A target formation energy among crystals of space group Fm-3m that contain fluorine

The question was which of 14 crystals of space group Fm-3m that contain fluorine reaches a formation energy of -3.40 eV/atom within 0.05 eV/atom, and we answered it by calculating one candidate at a time with r2SCAN in VASP 6.6.1.

From earlier calculations, the candidates have the following values of mean nearest-neighbour distance.

| candidate | mean nearest-neighbour distance (Å) |
|---|---|
| NaBiF6 | 2.0371 |
| Cs2NaAgF6 | 2.3284 |
| Cs2InAgF6 | 2.3492 |
| TiVF6 | 1.9107 |
| ZrTaF6 | 2.0569 |
| K2SnF6 | 2.1965 |
| Cs2SnF6 | 2.2631 |
| K2SiF6 | 1.9556 |
| LuYF6 | 2.1439 |
| Rb2CoF6 | 2.1065 |
| Rb2SnF6 | 2.2242 |
| Na3InF6 | 2.2494 |
| K3MoF6 | 2.3157 |
| Cs2TeBrF6 | 2.4116 |

Among crystals of space group Fm-3m that contain fluorine, a larger mean nearest-neighbour distance has mostly gone with a higher formation energy in earlier results, and this guides which candidate to try. Starting with Cs2TeBrF6, we obtain -2.26 eV/atom. Too high, so a smaller mean nearest-neighbour distance was needed next. Rb2CoF6, with a mean nearest-neighbour distance of 2.1065 Å, yields -2.49 eV/atom. Since the result is too high, we chose TiVF6, whose mean nearest-neighbour distance is smaller at 1.9107 Å, and obtained -3.52 eV/atom. A straight line through the last two results puts the target at a mean nearest-neighbour distance of about 1.9335 Å. Of the remaining candidates, K2SiF6 (1.9556 Å) comes nearest, and it gives -3.41 eV/atom. That is close enough to the target, -3.40 eV/atom, and the search ends with this crystal after four runs.